**Screening crystals of four elements for a target formation energy**

We have 14 crystals of four elements and want one with a formation energy of -2.54 eV/atom, allowing 0.10 eV/atom. Calculations with PBE in VASP 6.6.1 are made for one candidate at a time. Before any calculation, we already know the mean atomic mass of each candidate, as listed below.

```json
[
  {"candidate": "KLiTa2O6 (Amm2)", "mean atomic mass (u)": 50.39},
  {"candidate": "MgCd2TeSe2 (P3m1)", "mean atomic mass (u)": 89.11},
  {"candidate": "AlGaIn4Sb6 (P3m1)", "mean atomic mass (u)": 107.21},
  {"candidate": "Na2MnSnTe4 (Cm)", "mean atomic mass (u)": 91.25},
  {"candidate": "Zr2VPd3Si3 (Amm2)", "mean atomic mass (u)": 70.77},
  {"candidate": "LiTlSnSb2 (P-4m2)", "mean atomic mass (u)": 114.71},
  {"candidate": "Ge6Te3Se2S (C2)", "mean atomic mass (u)": 84.05},
  {"candidate": "Ba3Ti2NbO9 (P4/mmm)", "mean atomic mass (u)": 49.64},
  {"candidate": "AlGaAg2Se4 (Ama2)", "mean atomic mass (u)": 78.54},
  {"candidate": "TiTaGaO6 (P4_2nm)", "mean atomic mass (u)": 43.84},
  {"candidate": "Y3AlIn2N6 (P4mm)", "mean atomic mass (u)": 50.62},
  {"candidate": "Sr2ZrHfO6 (Pmm2)", "mean atomic mass (u)": 54.09},
  {"candidate": "TaNbVN3 (P-6)", "mean atomic mass (u)": 61.14},
  {"candidate": "ZnHg3Te3Se (R3m)", "mean atomic mass (u)": 141.12}
]
```

To choose the next candidate, we use a trend seen in earlier results for crystals of four elements: where the mean atomic mass is higher, the formation energy is mostly higher as well. Starting with Y3AlIn2N6, we obtain -0.85 eV/atom. This is too high, so we turn to a crystal with a lower mean atomic mass: TiTaGaO6, whose mean atomic mass is 43.84 u. It gives -2.61 eV/atom. This value is within the tolerance, so this crystal is the one we wanted.